Selecting from crystals of space group I4/mmm on the basis of formation energy

Which of 13 crystals of space group I4/mmm has a formation energy of -1.241 eV/atom, within 0.100 eV/atom? The formation energy is calculated with LDA in VASP for one candidate at a time. The mean nearest-neighbour distance of each candidate is known from earlier calculations and is listed below.

| candidate | mean nearest-neighbour distance (Å) |
|---|---|
| TaW2Mo2 | 2.71 |
| Bi2SO2 | 2.46 |
| NaBrF | 2.25 |
| Th2SeN2 | 2.52 |
| NaZn2Ga2 | 2.60 |
| Zr4TaC5 | 2.26 |
| NiAuSn | 2.64 |
| Ba4Sc2TaNbO12 | 2.15 |
| Sr2LiLaTi4O12 | 2.08 |
| Ba3Fe2O6 | 2.15 |
| Ta2CuIr | 2.75 |
| Sc3In2N5 | 2.22 |
| Ti2Nb2C3N | 2.15 |

Among crystals of space group I4/mmm, a larger mean nearest-neighbour distance has mostly gone with a higher formation energy in earlier results, and this guides the search.

For Ba3Fe2O6, the first candidate, the result is -2.357 eV/atom.

Since the result is too low, the next candidate has a larger mean nearest-neighbour distance. This is Bi2SO2, at 2.46 Å, and it gives -1.245 eV/atom.

The crystal thus meets the target within the tolerance, and the search ended.